The task is to find, among 11 crystals of four elements, one with a Young's modulus of 131 GPa, within 8 GPa. Candidates are calculated one by one with PET-OMat-S in UPET. Earlier calculations give the mean nearest-neighbour distance for each candidate. The values are listed below.

| candidate | structure | mean nearest-neighbour distance (Å) |
|---|---|---|
| Ti2Pt2Si3Ge | Pm | 2.51 |
| Be2Ge2As3P | Pm | 2.29 |
| Y3AlInN5 | R3m | 2.34 |
| Al3Co4SiGe4 | I-42m | 2.41 |
| Ba6Na2PN | P-3m1 | 3.15 |
| Mn4Fe3CoPt4 | Pmm2 | 2.61 |
| MnCoNi2B2 | Cm | 2.12 |
| Ti4AlCoN2 | P-6m2 | 2.24 |
| Ce2AlCo2As | P4mm | 2.62 |
| Ni2PdSi4Ge | Pm | 2.35 |
| Cd2Cu3AgI8 | C2 | 2.68 |

Earlier results for crystals of four elements show that a larger mean nearest-neighbour distance mostly goes with a lower Young's modulus. This guides the choice among these candidates.

The search begins with MnCoNi2B2. The result is 244 GPa. Since the result is too high, the next choice is Ti2Pt2Si3Ge, with a larger mean nearest-neighbour distance of 2.51 Å. The calculation gives 128 GPa. The result matches the target within the tolerance. The search ends with this crystal after two runs.